We sought the pressure at which the lattice parameter a of GaAs (zinc blende) reaches 5.6285 Å, within 0.0060 Å, using r2SCAN calculations in VASP. Calculations are available only at 0, 1.5, 3 and 6 GPa.

The initial run at 0 GPa resulted in 5.6675 Å.

So far the result is too high. It is known that pressure usually shortens the lattice parameters. The search therefore moves to 1.5 GPa. There the value is 5.6305 Å.

This lies within the tolerance of the target value. No further runs are needed.